### Control of ionisation energy in Ge (diamond) by thickness of a hydrogen-capped film with (111) faces

Using PBE in CP2K, runs at several settings of the thickness of a hydrogen-capped film with (111) faces are made until the ionisation energy of Ge (diamond) lies within 0.010 eV of 4.007 eV. Calculations are available only at 6.7, 10, 13.3 and 16.6 Å.

The first run, at 13.3 Å, gives 3.924 eV. This falls short of the target. A second run at 16.6 Å is needed to find the direction, and it gives 3.878 eV. The value moved away from the target. A run on the other side, at 6.7 Å, gives 4.156 eV. The runs at 6.7 Å and 13.3 Å lie on either side of the target. At 10 Å, between them, the value is 4.003 eV. This run is within the tolerance, and the search concludes after four runs.